This entry determines, by r2SCAN calculations in the unnamed plane-wave code, the pressure at which TaC (rock salt) attains a volume per atom of 11.11 Å³ within 0.02 Å³. Only the settings 0, 4, 8, 12 and 16 GPa are open to calculation.

A first calculation at 16 GPa yields 10.63 Å³. The value so far is too low. Since pressure lowers the volume per atom, I move to 12 GPa, which gives 10.74 Å³. On a straight line through the last two runs the target lies at about −1.5 GPa, so I go to 0 GPa, the nearest setting on offer. It gives 11.11 Å³. With this value inside the tolerance, the search is complete after three runs.

All runs mentioned above appear in the following table in the order of their making.

| pressure (GPa) | volume per atom (Å³) |
|---|---|
| 16 | 10.63 |
| 12 | 10.74 |
| 0 | 11.11 |